This section searches 16 crystals of space group P6_3/mmc for one whose density equals 2.7 g/cm³, allowing a deviation of 0.2 g/cm³. Each candidate is calculated separately in VASP 6.6.1 with PBEsol.

For all candidates, the mean atomic mass is known in advance and is given below.

<table>
<tr><th>candidate</th><th>mean atomic mass (u)</th></tr>
<tr><td>Ba2Mn2Bi2O</td><td>117</td></tr>
<tr><td>Sc2GaN3</td><td>34</td></tr>
<tr><td>MgNi2Si</td><td>42</td></tr>
<tr><td>CoNi3</td><td>59</td></tr>
<tr><td>SrInSn</td><td>107</td></tr>
<tr><td>CaHCl</td><td>26</td></tr>
<tr><td>ScZn4AlO7</td><td>34</td></tr>
<tr><td>MnFeGe</td><td>61</td></tr>
<tr><td>Ti2TaC2</td><td>60</td></tr>
<tr><td>YP</td><td>60</td></tr>
<tr><td>Ga2Mo</td><td>78</td></tr>
<tr><td>Zr4Al3C6</td><td>40</td></tr>
<tr><td>Ti2GeC</td><td>45</td></tr>
<tr><td>ZrC</td><td>52</td></tr>
<tr><td>PbSbS2</td><td>98</td></tr>
<tr><td>CdAg3</td><td>109</td></tr>
</table>

In selecting candidates, use is made of the observation, based on earlier results for crystals of space group P6_3/mmc, that a higher mean atomic mass is mostly associated with a higher density. The calculation for Ti2TaC2, taken first, gives 8.0 g/cm³. To lower the result, a candidate with a lower mean atomic mass is selected, namely CaHCl (26 u). It yields 2.6 g/cm³. The deviation from the target lies within the tolerance. This crystal is accordingly the one sought, found after two runs.